The task is to find the strain along [0001] under uniaxial stress at which AlN (wurtzite) has a minimum optical phonon frequency of 244 cm⁻¹, to within 1 cm⁻¹. The calculations use LDA in VASP 6.6.1. Only the following settings are available for runs: -1.6, -0.8, 0, +0.8 and +1.6 %.

The run at -0.8 % comes first and gives 241 cm⁻¹. The first value lies below the target. To learn which way to move, we add a run at -1.6 %, giving 244 cm⁻¹. The value falls within the tolerance, so no further runs are needed. In all, the search took two runs.